Our task is to find, among 10 crystals of the CsCl type, a crystal whose elastic constant C44 equals 52.43 GPa within 3.00 GPa. Calculations with PW91 in SIESTA are carried out for one candidate at a time.

The table below lists the mean nearest-neighbour distance of the candidates, as obtained in earlier calculations.

```
candidate  mean nearest-neighbour distance (Å)
TiAu                                     2.831
MgAu                                     2.851
LiHg                                     2.824
CuPd                                     2.611
AlIr                                     2.618
LiMg                                     2.975
MnZn                                     2.588
ZnAg                                     2.740
ZrCu                                     2.820
LiAg                                     2.731
```

Among crystals of the CsCl type, a larger mean nearest-neighbour distance has mostly gone together with a lower elastic constant C44 in earlier results. We use this tendency to choose among the candidates.

The first calculation, for ZnAg, yields an elastic constant C44 of 59.46 GPa. Since the value is too high, the next candidate should have a larger mean nearest-neighbour distance. We choose ZrCu (2.820 Å), which gives 50.35 GPa. The target is met by ZrCu, at 50.35 GPa. In all, two runs were needed.